We want to know the biaxial strain in the (0001) plane at which GaN (wurtzite) has a density of 6.18 g/cm³, to within 0.01 g/cm³. The runs below were done with PET-MAD-S 1.6 in UPET. Calculations are available only at the following settings: -2.25, -1.5, -0.75 and 0 %.

Starting at 0 %, we obtain 6.11 g/cm³.

Given that the value is too low and that stretching a crystal usually lowers its density, the appropriate next setting is -0.75 %. It yields 6.18 g/cm³.

That is close enough to the target of 6.18 g/cm³, and the search ends after two runs.